**Searching among films that contain indium for a given ionisation energy**

The task is to find, among 8 films that contain indium, a crystal with an ionisation energy of 5.7 eV, to within 0.1 eV. Each candidate is calculated separately with PBEsol in the unnamed code.

For every candidate, the mean nearest-neighbour distance is already known from earlier calculations. Here they are.

| candidate | crystal structure | film | mean nearest-neighbour distance (Å) |
|---|---|---|---|
| La2ScInO6(010) | P2_1/c | 8.5 Å | 2.1340 |
| In20As3P15N2(11-20) | – | 10 Å, N at the surface | 2.4649 |
| Ga4InP5(11-20) | R3m | 5.9 Å | 2.3554 |
| In4AsP3(11-20) | R3m | 8.4 Å | 2.5358 |
| AlInSbAs(11-20) | P3m1 | 13.0 Å | 2.5421 |
| In20Sb2As3P15(11-20) | – | 10 Å, Sb at the surface | 2.5441 |
| Ga2In2AsN3(11-20) | R3m | 5.3 Å | 2.0093 |
| Li2InSbSe4(100) | I-4m2 | 5.6 Å | 2.6236 |

Earlier results for films that contain indium show that those with a larger mean nearest-neighbour distance mostly have a lower ionisation energy. We use this to guide the choice.

1. Our first calculation is for Ga4InP5(11-20). The ionisation energy is 5.4 eV.
2. We are below the target, so the next crystal should have a smaller mean nearest-neighbour distance. La2ScInO6(010) fits, with 2.1340 Å, and gives 5.7 eV.

This is within the tolerance of the target, so this crystal is the one we were looking for.